## A target ionisation energy among films that contain germanium

Calculations with PBEsol in GPAW are made, candidate by candidate, to find which of 11 films that contain germanium reaches an ionisation energy of 7.7 eV within 0.1 eV. For each candidate, the band gap has been obtained in earlier calculations. The values are as follows.

```json
[
  {"candidate": "Ge2TeS(010)", "crystal structure": "Cm", "film": "9.9 Å", "band gap (eV)": 0.54},
  {"candidate": "GeSn(100)", "crystal structure": "Pmna", "film": "8.6 Å, H-capped", "band gap (eV)": 0.60},
  {"candidate": "SiGe3Sn2(100)", "crystal structure": "Imm2", "film": "8.3 Å, H-capped", "band gap (eV)": 0.43},
  {"candidate": "SiGe4Sn(100)", "crystal structure": "Imm2", "film": "4.1 Å, H-capped", "band gap (eV)": 1.46},
  {"candidate": "TiGeO4(001)", "crystal structure": "I4_1/a", "film": "7.7 Å", "band gap (eV)": 2.97},
  {"candidate": "GeSnO4(010)", "crystal structure": "P2_1/c", "film": "7.0 Å", "band gap (eV)": 1.85},
  {"candidate": "Ge2TeSe(11-20)", "crystal structure": "R3m", "film": "8.2 Å", "band gap (eV)": 0.56},
  {"candidate": "SiGe3(11-20)", "crystal structure": "R3m", "film": "9.9 Å, H-capped", "band gap (eV)": 0.89},
  {"candidate": "NaGeNO(100)", "crystal structure": "Pca2_1", "film": "5.6 Å", "band gap (eV)": 2.22},
  {"candidate": "ZrGeTe4(110)", "crystal structure": "Cmc2_1", "film": "7.7 Å", "band gap (eV)": 0.58},
  {"candidate": "Si3GeBr(010)", "crystal structure": "–", "film": "13 Å, H-capped, Br at the surface", "band gap (eV)": 0.37}
]
```

A trend is known from earlier results for films that contain germanium: a larger band gap mostly goes with a higher ionisation energy. It is applied here to guide the choice.

The ionisation energy of Ge2TeS(010), taken first, comes out as 4.7 eV.

A larger band gap is sought because the last value is too low. The candidate NaGeNO(100) (2.22 eV) is taken and gives 5.6 eV.

As the last value lies below the target, TiGeO4(001), with a larger band gap of 2.97 eV, follows. It yields 7.7 eV.

This result is close enough to 7.7 eV, and the crystal is taken as the one sought. In total, three runs were made.